## Finding a crystal with a chosen density among crystals of space group P-3m1 that contain nitrogen

The question is which of 12 crystals of space group P-3m1 that contain nitrogen has a density of 5.047 g/cm³, to within 0.300 g/cm³. To answer it, we calculate the density candidate by candidate, using SevenNet-l3i5 in SevenNet 0.13.0. Before we start, the table shows the known mean atomic mass of every candidate.

\begin{tabular}{lr}
\hline
candidate & mean atomic mass (u) \\
\hline
ZrHf2CN2 & 81.4 \\
ZrNb3C2N2 & 52.7 \\
Ti2NbN3 & 38.4 \\
Ta7CrN8 & 89.4 \\
TaAlN2 & 59.0 \\
Zr4Al2CN & 55.6 \\
TaW2N3 & 98.4 \\
Hf8Al4CN3 & 99.4 \\
YAl2N3 & 30.8 \\
VMoN2 & 43.7 \\
Hf2SN2 & 83.4 \\
ZrTiN2 & 41.8 \\
\hline
\end{tabular}

To choose well, we use what earlier results show for crystals of space group P-3m1 that contain nitrogen, namely that a higher mean atomic mass mostly comes with a higher density. The first candidate is Zr4Al2CN, which gives 5.397 g/cm³. The value is above the target. We move to a lower mean atomic mass and pick ZrNb3C2N2, with 52.7 u, which gives 7.587 g/cm³. The result for ZrNb3C2N2 moved away from the target, against the rule of thumb. So the mean atomic mass does not decide everything here, and we carry on with the search. To bring the value down, we go to a crystal with a lower mean atomic mass: YAl2N3, at 30.8 u. This gives 4.932 g/cm³. This crystal meets the target of 5.047 g/cm³, so no more candidates need to be checked. In total the search took three runs.